### Finding a crystal with a given minimum direct gap among crystals that contain zinc

We search 15 crystals that contain zinc for one with a minimum direct gap of 3.131 eV, within 0.100 eV, computing candidates one by one with LDA (VWN) in FLEUR. Prior to these calculations, each structure was relaxed using PBE.

Each candidate's mean atomic mass is known beforehand and given below.

| candidate | mean atomic mass (u) |
|---|---|
| Zn2SeS (P-4m2) | 60.4 |
| ZnS (wurtzite) | 48.7 |
| Li6ZnO4 (P4_2/nmc) | 15.5 |
| Zn3CdO4 (Amm2) | 46.6 |
| MgZn3O4 (Amm2) | 35.6 |
| MgZnIn4O8 (F-43m) | 48.4 |
| Mg3ZnO4 (R-3m) | 25.3 |
| Sc2ZnO4 (R3m) | 31.3 |
| NaZnHCl2 (Pmmm) | 32.1 |
| Zn4Te3Se (P3m1) | 90.4 |
| Zn5PbS6 (P3m1) | 60.5 |
| Mg2Zn3O5 (R-3m) | 32.5 |
| MgZnO2 (P3m1) | 30.4 |
| MgZnSe2 (P3m1) | 61.9 |
| Zn2GeSnO6 (R3) | 41.8 |

Earlier results for crystals that contain zinc show that those with a higher mean atomic mass mostly have a smaller minimum direct gap. This guides the choice of candidates.

The first candidate is Zn4Te3Se, with a minimum direct gap of 0.381 eV. Below target, so we choose a lower mean atomic mass. MgZn3O4 (35.6 u) gives 1.209 eV. The value lies below the target. Next is Mg3ZnO4, whose mean atomic mass of 25.3 u is lower, and it gives 3.093 eV. The search is therefore over: this crystal meets 3.131 eV.